We want the biaxial strain in the (010) plane that brings the in-plane stress of AlCu (P2_1/m) to -4.618 GPa. A deviation of up to 0.400 GPa is accepted. The runs use PBEsol, in VASP. Runs are only possible at -2, -1, +1 and +2 %.

At +2 %, the starting point, the value is 3.277 GPa. The current value is too high. It is known that more stretching needs more tensile stress. This points towards +1 %, which gives 1.824 GPa. The value moved towards the target but did not reach it. So we carry on to -1 %. It gives -2.282 GPa. On a straight line through the last two results, the target lies at about -2.1 %. At -2 %, the nearest available setting, we get -4.702 GPa. This meets the target of -4.618 GPa. We stop here.

The following table gathers the runs just described. The order is that in which they were made.

```
strain (%)  in-plane stress (GPa)
2                           3.277
1                           1.824
-1                         -2.282
-2                         -4.702
```